Which of the crystals of three elements has the band gap we want?

I look among 8 crystals of three elements for one with a band gap of 2.261 eV, within 0.100 eV. Each candidate is calculated separately with PW91+SOC in VASP. Before these calculations, I relaxed the crystal structures with a different method, PBEsol. Below is the mean atomic mass of all candidates, known before the search.

```
candidate                  mean atomic mass (u)
In3Bi2Sb (P3m1)                             147
ScAlN2 (P3m1)                                25
Au3Bi2Sb (P3m1)                             188
Hf5SnN6 (C2/m)                               91
ScGaN2 (P3m1)                                36
ScInN2 (P3m1)                                47
Al2SbAs (P-4m2)                              63
SrHfO3 (cubic perovskite)                    63
```

I choose the candidates using a trend from earlier results: among crystals of three elements, the band gap is mostly smaller where the mean atomic mass is higher.

For In3Bi2Sb, the first candidate, I get a band gap of 0.000 eV.

I need a higher value, so I go to a crystal with a lower mean atomic mass. For Al2SbAs, with 63 u, I get 0.563 eV.

This is too low, so I take a crystal with a lower mean atomic mass next: ScAlN2, whose mean atomic mass is 25 u. It gives 3.298 eV.

By a straight line through the two latest results, the target should lie at a mean atomic mass near 39 u. The remaining crystal closest to this is ScGaN2 (36 u). Its result is 2.213 eV.

This is the crystal I was looking for, so the search ends after four runs.